## The volume per atom of Rb2AgBiBr6 (Fm-3m) as a function of strain along [111] under uniaxial stress

Using PBEsol in GPAW 26.7.0, we looked for the strain along [111] under uniaxial stress at which the volume per atom of Rb2AgBiBr6 (Fm-3m) comes to 34.82 Å³, allowing a deviation of 0.01 Å³. The available runs are restricted to -2, -1, 0, +1 and +2 %, and intermediate settings were not computed.

A first calculation at 0 % yields 34.68 Å³. Given that stretching a crystal usually gives it more volume, a value that is too low points toward +1 %, and the run there gave 34.75 Å³. By a linear estimate from the last two results the target lies near +2.0 %, so the next run was at +2 %, the closest available, giving 34.82 Å³. With this the target of 34.82 Å³ is met within the tolerance, and the search is complete.

A complete list of these runs, in the order in which they were made, is given in the table that follows.

```
strain (%),volume per atom (Å³)
0,34.68
1,34.75
2,34.82
```